This search looked for the biaxial strain in the (001) plane that brought the mean nearest-neighbour distance of ZnCu2SiTe4 (I-42m) to 2.5487 Å, with a tolerance of 0.0010 Å, using PBEsol in GPAW 26.7.0. The set of settings at which runs could be made was restricted to 0, +0.8, +1.6 and +2.4 %.

A first calculation was made at 0 %. The result was 2.5462 Å. The current value was too low, and stretching a crystal usually moves its atoms apart. Accordingly, +1.6 % was chosen as the next setting. Its run gave 2.5570 Å.

The target lay between the results at 0 % and +1.6 %, so the next run was made at +0.8 %, between the two. It gave 2.5515 Å. The search ended without a setting that met the tolerance. The target of 2.5487 Å lay between the results for the neighbouring settings 0 % and +0.8 %, but neither was close enough. The closer of the two was 0 %, with 2.5462 Å. A straight line between the two results reached the target at about +0.38 %.